The task was to identify which of 12 crystals of the Cu3Au type has a Young's modulus of 140.1 GPa within 6.0 GPa. The Young's modulus was computed successively for individual candidates with LDA in CP2K. The volume per atom of each candidate, known from earlier calculations, is listed in the following table.

```
candidate	volume per atom (Å³)
CaTl3	26.18
La3Sn	30.24
CaSn3	25.06
Ti3Hg	16.47
YGa3	18.09
Mn3Fe	9.96
CaCd3	22.77
YIn3	22.97
LaPb3	28.10
ZrZn3	15.54
La3Al	29.32
ZnNi3	10.58
```

Earlier results establish a tendency within crystals of the Cu3Au type: those with a larger volume per atom mostly have a lower Young's modulus. The candidates were chosen with this in mind.

1. The first candidate, La3Al, gives a Young's modulus of 57.5 GPa.
2. As the result falls short of the target, we turned to a crystal with a smaller volume per atom, namely YIn3 (22.97 Å³), which yields 84.2 GPa.
3. The value lies below the target. The next candidate, YGa3, has a smaller volume per atom of 18.09 Å³ and gives 115.0 GPa.
4. Fitting a straight line to the last two points, the target corresponds to a volume per atom near 14.11 Å³. ZrZn3, at 15.54 Å³, is the nearest candidate left and yields 144.3 GPa.

The result lies within the tolerance, and this crystal is therefore the one sought.